### The Debye temperature of crystals that contain caesium: a search for a target value

Here we search among crystals. There are 11 crystals that contain caesium to choose from. We want a Debye temperature of 95.5 K (within 8.0 K). Each calculation uses MACE 0.3.16 with MACE-MPA-0 and covers one candidate.

We already know the volume per atom of every candidate from earlier calculations. Here they are.

```
candidate	volume per atom (Å³)
Cs2K3CuTeO2 (P-4m2)	33.900
CsPbBr3 (cubic perovskite)	43.477
CsAu3Se2 (P-3m1)	33.951
CsTlI2Br (P4/mmm)	47.301
Cs2CuAuO2 (C2/m)	29.093
CsErS4 (P4/nbm)	25.718
Cs4TeSe5 (Cm)	41.858
Cs2Sr2Br3Cl3 (P-4m2)	40.455
CsNb2BiO7 (P4/mmm)	16.317
CsP2 (cubic Laves)	24.227
Cs2ScInH6 (Fm-3m)	19.222
```

Here a rule from crystals that contain caesium helps. As the volume per atom goes up, the Debye temperature mostly goes down in these crystals. We choose accordingly.

First up: CsP2. We get a Debye temperature of 270.1 K. Since the value exceeds the target, the next candidate should have a larger volume per atom. This is CsPbBr3, at 43.477 Å³, which yields 127.3 K. Too high, so the next pick has a larger volume per atom. That is CsTlI2Br, at 47.301 Å³, and it comes out at 92.0 K. This crystal meets the target, 95.5 K, and we stop after three runs.